Finding a target volume per atom among crystals of three elements

We search 13 crystals of three elements for a volume per atom of 18.2 Å³, within 0.7 Å³, calculating one candidate at a time with PET-OMat-S in UPET.

Our starting point is the mean atomic mass of each candidate, listed below.

```
candidate  structure  mean atomic mass (u)
ScZnCu          Cmcm                    58
MgGeN2        Pna2_1                    31
YAl5N6            R3                    26
Sn7TeSe6        C2/m                   102
TiAlCu2       P4/mmm                    50
TaNb2W5       I4/mmm                   161
Mg2TeS        P6_3mc                    52
HoFe2Sn2      I4/mmm                   103
Fe3Co5Pt8       Amm2                   126
MgCrN2      P6_3/mmc                    26
CuPdGe4         R-3m                    77
ZnSnTe2       P6_3mc                   110
Zr2CuPt       P4/mmm                   110
```

Earlier results for crystals of three elements show that those with a higher mean atomic mass mostly have a larger volume per atom. We use this to guide the choice.

First we calculate Sn7TeSe6, which gives a volume per atom of 28.5 Å³.

The value is too high. Next comes TiAlCu2, whose mean atomic mass of 50 u is lower, and it gives 13.8 Å³.

The last two results, on a straight line, place the target at a mean atomic mass near 66 u. ScZnCu lies closest with 58 u and gives 16.4 Å³.

Too low. A higher mean atomic mass should help, so we try CuPdGe4 (77 u) and get 18.0 Å³.

That value matches the target, 18.2 Å³, and the search ends after four runs.